Matching a target maximum zone-centre phonon frequency without LO shift within a set of crystals of three elements

The goal is a maximum zone-centre phonon frequency without LO shift of 856.3 cm⁻¹, within 20.0 cm⁻¹, among 10 crystals of three elements. The candidates are calculated one by one with LDA in VASP.

Earlier calculations already give the volume per atom of each candidate, as listed in the table below.

```
candidate         structure  volume per atom (Å³)
TiCo2Bi             Heusler                 13.86
SiPbO3     cubic perovskite                  9.97
CeSO           half-Heusler                 17.76
TaNO                 P2_1/c                 10.43
KHF2                 I4/mcm                 12.13
ScTlO2                 R-3m                 13.87
TiSi2C3               I-4m2                 11.02
TiSnS4                  I-4                 23.58
Ce2ZrS6               P-3m1                 21.07
Ga2PN                 P-4m2                 15.00
```

Since earlier results for crystals of three elements show that those with a larger volume per atom mostly have a lower maximum zone-centre phonon frequency without LO shift, we let the volume per atom guide which candidate comes next.

For TiCo2Bi, the first candidate, the calculation yields 191.8 cm⁻¹. Below target. The next choice is TaNO, with a smaller volume per atom of 10.43 Å³. Its result is 843.5 cm⁻¹. That matches the target of 856.3 cm⁻¹ closely enough, and this crystal is the one the search was after.